At which strain along [11-20] under uniaxial stress does the transverse strain of VSiC2 (P3m1) reach 0.33 %, within 0.03 %? Calculations with MACE-MPA-0 in MACE answer this. Runs are available only at -1, -0.5, +0.5 and +1 %.

The first run, at +1 %, gives −0.33 %. So far the value was too low. The next setting, +0.5 %, lies on the side indicated by the fact that a crystal that is stretched in one direction usually shrinks across it. Its result was −0.16 %.

By a straight line through the two latest values, the target lies at about −0.94 %. At −1 %, the nearest setting, the result is 0.33 %. The target of 0.33 % is met within the tolerance, and the search is complete.

The table below lists all runs described above, in the order in which they were made.

```
strain (%)	transverse strain (%)
1	-0.33
0.5	-0.16
-1	0.33
```